This entry searches 11 films with (001) faces for an electron affinity of 3.500 eV. A deviation of 0.100 eV is accepted. Each candidate is calculated in turn with PBEsol in Quantum ESPRESSO 7.5.

The following table shows the band gap for each candidate. The values come from earlier calculations.

| candidate | crystal structure | film | band gap (eV) |
|---|---|---|---|
| Si(001) | C2/m | 4.7 Å, H-capped | 1.740 |
| Cs2Te(001) | Pnma | 22.8 Å | 1.764 |
| KI(001) | – | 8 Å, K at the surface | 3.751 |
| HfTiO4(001) | P2_1 | 15.1 Å | 2.621 |
| Hf3Se2O4(001) | – | 8 Å, Se at the surface | 0.947 |
| AlPO4(001) | P2_1 | 4.5 Å | 5.656 |
| PbSe(001) | rock salt | 18.5 Å | 0.672 |
| AgAsO2(001) | C2 | 6.3 Å | 2.229 |
| MgWO4(001) | P2/c | 9.9 Å | 3.199 |
| MgTi2O5(001) | Cmcm | 15.0 Å | 2.264 |
| AgF(001) | rock salt | 4.9 Å | 0.182 |

Earlier results for films with (001) faces show a trend. Those with a larger band gap mostly have a smaller electron affinity. This guides the choice of candidate.

Candidate one is AgAsO2(001). The calculated value is 2.928 eV.

The value is too low. The search moves to a smaller band gap. For Si(001), with 1.740 eV, the result is 3.492 eV.

This is the crystal sought. The search stops after two runs.